## Determination of the thickness of a film with (10-10) faces at which ZnS (P6_3mc) attains a given electron affinity

Calculations with r2SCAN in the unnamed plane-wave code are used to determine the thickness of a film with (10-10) faces at which the electron affinity of ZnS (P6_3mc) equals 3.77 eV, within 0.01 eV. The geometries were taken from an earlier relaxation carried out with PBE. Only a limited set of settings is available for the calculations, namely 6.7, 10, 13.3 and 16.7 Å.

At 16.7 Å, the calculation yields 3.79 eV. The first run was made at the extreme setting, and the value obtained is too high. Only settings on one side remain, so 13.3 Å is taken next. It gives 3.77 eV. With 3.77 eV at 13.3 Å, the result lies within the tolerance, and the search is ended after two runs.